The task is to find, among 11 films with (11-20) faces, a crystal whose electron affinity is 3.3 eV within 0.1 eV. I run PBEsol in VASP 6.6.1 for one candidate after another. For each candidate, the band gap is known from earlier work, and I collect the values in the following table.

| candidate | crystal structure | film | band gap (eV) |
|---|---|---|---|
| Zn4Se3S(11-20) | R3m | 3.9 Å | 2.544 |
| AlBPN(11-20) | R3m | 4.7 Å | 0.402 |
| Si2PbC3(11-20) | P3m1 | 6.6 Å | 0.418 |
| ZnGeN2(11-20) | P3m1 | 6.4 Å | 0.518 |
| ScAlN2(11-20) | – | 8 Å, Al at the surface | 0.618 |
| B2PN(11-20) | R3m | 5.8 Å | 1.087 |
| Y2ScInN4(11-20) | R-3m | 6.7 Å | 1.012 |
| Cd2TeS(11-20) | P3m1 | 4.3 Å | 2.328 |
| CdPb4Te4S(11-20) | R3m | 8.8 Å | 0.964 |
| InBAs2(11-20) | R3m | 5.7 Å | 0.415 |
| ZnSiSbAs(11-20) | – | 8 Å, As at the surface | 0.282 |

In earlier results for films with (11-20) faces, the band gap and the electron affinity mostly move in opposite directions: a larger band gap usually means a smaller electron affinity. I let this guide the search.

My first calculation is for B2PN(11-20), which gives 4.3 eV. I need a lower value, so I go to a crystal with a larger band gap. For Cd2TeS(11-20), with 2.328 eV, I get 3.5 eV. The result is above the target. I therefore choose Zn4Se3S(11-20), with a larger band gap of 2.544 eV, and get 3.3 eV. This is the crystal I was looking for, so the search ends after three runs.